The task is to find the biaxial strain in its plane at which Sb2Te3 (single layer) has an electron affinity of 4.21 eV, to within 0.02 eV. The calculations use PBE+D3(BJ) in GPAW. The choice of settings is limited to -1, -0.5, 0, +0.5 and +1 %.

The first run, at 0 %, gives 4.12 eV. Too low, but a single point does not tell the direction. The second run, at -0.5 %, gives 4.04 eV.

Fitting a straight line to the last two results puts the target near +0.56 %. The run at +0.5 %, the nearest setting, gives 4.21 eV. The result lies within the tolerance, and the target of 4.21 eV is met after three runs.